**Screening crystals that contain lutetium for transverse speed of sound**

Among 11 crystals that contain lutetium, which has a transverse speed of sound of 3.15 km/s, within 0.04 km/s? We calculate the transverse speed of sound for one candidate after another with SevenNet-l3i5 in SevenNet 0.13.0. Known values of the mean atomic mass for the candidates are as follows.

```
candidate  structure  mean atomic mass (u)
LuNbGe2O8      I-4m2                 45.09
Lu2Mn2O7       Fd-3m                 51.98
LaLuNb2O8         C2                 52.31
LuTiSi2O7       C2/c                 35.55
Lu2AlGaB8       Amm2                 44.43
LuYMgGe2        Cmmm                 86.69
Lu2ScAlO6        R-3                 51.79
LuYV2O8          I-4                 41.15
LuGaO3        P6_3cm                 58.54
Lu3GaO6          R-3                 69.06
LuTa2AlO8         P2                 57.65
```

The choice is guided by a trend seen in earlier results for crystals that contain lutetium: a higher mean atomic mass mostly comes with a lower transverse speed of sound. The first run concerns Lu2Mn2O7 and gives 3.53 km/s. The value exceeds the target, so the choice moves to a higher mean atomic mass. LuGaO3 (58.54 u) gives 3.12 km/s. The condition is satisfied, and the search is complete after two runs.